The aim of this series is to determine at which share of B replaced by Ga the band gap of BN (P-6m2) reaches 6.0 eV, within 0.2 eV. Calculations with GLLB-SC in GPAW are used to answer this. Prior to these calculations, the crystal structures had been relaxed with r2SCAN+rVV10. It should be noted that results can be obtained only at 0, 33.3, 66.7 and 83.3 %.

The initial run was made at 83.3 % and produced 3.4 eV. The starting setting was the most extreme one available. Its value fell short of the target. Settings on the far side do not exist, so the search moved the other way. With 66.7 %, the value is 4.2 eV. On a straight-line estimate through the last two results, the target lies at about 29 %. The next run was therefore made at 33.3 %, the nearest possible setting, and gave 6.0 eV. This value agrees with the target of 6.0 eV within the tolerance, and the search ends here.

The runs described above are listed below in the order in which they were carried out.

<table>
<tr><th>share replaced (%)</th><th>band gap (eV)</th></tr>
<tr><td>83.3</td><td>3.4</td></tr>
<tr><td>66.7</td><td>4.2</td></tr>
<tr><td>33.3</td><td>6.0</td></tr>
</table>